Finding the share of Te replaced by S that gives CdTe (zinc blende) a chosen density

The goal is the share of Te replaced by S at which CdTe (zinc blende) has a density of 5.14 g/cm³, to within 0.04 g/cm³. Each run uses PBE in SIESTA. Only 0, 25, 50, 75 and 100 % are open to calculation.

A first calculation at 0 % gives 5.47 g/cm³. The result is too high, and the first run sat at the edge of the range. So only one direction is left. Running 50 % gives 5.15 g/cm³. Close enough to the target of 5.14 g/cm³. The search ends after two runs.